Question: at which pressure does the minimum direct gap of SrBi2O6 (P-31m) reach 1.782 eV, within 0.009 eV? I answer it with MS-PBEl calculations in VASP. Runs are possible at 0, 2.5, 5 and 7.5 GPa only, so I have to work with those points.

I start at 5 GPa, which gives 1.840 eV. The value is above the target, but one point is not enough to know which way to go. At 0 GPa I get 1.703 eV. A straight line through the last two runs reaches the target at about 2.9 GPa. The nearest available setting is 2.5 GPa, which gives 1.781 eV. This is close enough to 1.782 eV, and the search ends.